## Searching crystals that contain lithium for a crystal with a given formation energy

For 10 crystals that contain lithium, the formation energy is calculated with MACE-MPA-0 in MACE, candidate by candidate, until one reaches −0.412 eV/atom within 0.060 eV/atom. The following table lists the mean nearest-neighbour distance for each candidate, taken from earlier calculations.

```
candidate,mean nearest-neighbour distance (Å)
Li2TiSiO5 (P4/nmm),1.7596
LiCo4Bi2P (P4/mmm),2.3936
LiScPb2O6 (P-31m),2.1040
Li3GaIn2O6 (C2/m),2.0937
Li2SO (P6_3mc),2.0133
Li5Sn2 (R-3m),2.7933
NaLiCO3 (C2/m),1.6004
LiTaS3 (R3c),2.3727
LiAlS2 (P3m1),2.2462
KLiTa2S6 (Cmmm),2.5467
```

Earlier results for crystals that contain lithium show that those with a larger mean nearest-neighbour distance mostly have a higher formation energy. The search uses this to choose the next candidate.

1. For KLiTa2S6, the first candidate, the result is −0.886 eV/atom.
2. With the value too low, Li5Sn2 follows, with a larger mean nearest-neighbour distance of 2.7933 Å. It yields −0.403 eV/atom.

At −0.403 eV/atom, Li5Sn2 meets the target of −0.412 eV/atom. In total, two runs were needed.